Calculations with PET-OMAD-S in UPET 0.3.1 serve to determine the pressure at which Y2Al2SiGe (Amm2) reaches a lattice parameter a of 5.453 Å, within 0.010 Å. Calculations can be carried out only at the following settings: 0, 4, 8 and 16 GPa.

A first run at 0 GPa yields 5.705 Å.

Physically, pressure usually shortens the lattice parameters. The value so far being too high, the next run uses 4 GPa and produces 5.621 Å.

A run further on, at 8 GPa, follows because the last step went the right way but stopped short. It gives 5.555 Å.

The last two runs, joined by a straight line, put the target near 14.2 GPa. 16 GPa is the closest available setting and gives 5.446 Å.

The search is complete, since this value is within the tolerance.